# Search over biaxial strain in the (0001) plane for a specified volume per atom of MgCd3Cu2O6 (P3m1)

This memo sets out a search for the biaxial strain in the (0001) plane giving MgCd3Cu2O6 (P3m1) a volume per atom of 14.111 Å³ within 0.020 Å³, using PET-OMat-S calculations in UPET. For this study, calculations are possible at -0.8, 0, +0.8 and +1.6 % and at no other setting.

The initial run was made at 0 % and gave 14.021 Å³. With the current result too low, the search moves to +1.6 %, because stretching a crystal usually gives it more volume. The new value is 14.221 Å³. The last two runs, joined by a straight line, point to about +0.72 %. The run at +0.8 %, the nearest available, gives 14.122 Å³. This meets the target of 14.111 Å³ within tolerance. The search is complete after three runs.